Here we go through 17 crystals of space group P-6m2 that contain ruthenium, calculating the Drude plasma energy of one at a time with PBEsol in VASP 6.6.1, until one reaches 5.879 eV within 0.100 eV. From earlier calculations, the candidates have the following volumes per atom.

| candidate | volume per atom (Å³) |
|---|---|
| RuOs | 13.6 |
| CuRu5 | 13.1 |
| NiRu5 | 12.9 |
| CoIrRu2 | 12.9 |
| Ru5Mo | 13.7 |
| RhRu3 | 13.4 |
| Co2NiRu | 11.2 |
| IrRu3 | 13.5 |
| CoRu2Mo | 13.2 |
| NiIrRu2 | 12.9 |
| AlRu5 | 13.4 |
| CoNi2Ru | 11.3 |
| Ru3Mo | 13.8 |
| PtRu | 14.2 |
| PtRu5 | 13.6 |
| RhRu5 | 13.3 |
| IrRu5 | 13.4 |

Among crystals of space group P-6m2 that contain ruthenium, a larger volume per atom has in earlier results mostly gone with a higher Drude plasma energy, and we use this to pick the next candidate.

For Co2NiRu, the first candidate, the Drude plasma energy is 5.613 eV. That falls short. A crystal with a larger volume per atom is next, namely CoNi2Ru at 11.3 Å³, giving 5.791 eV. This crystal meets the target of 5.879 eV, so the search stops after two runs.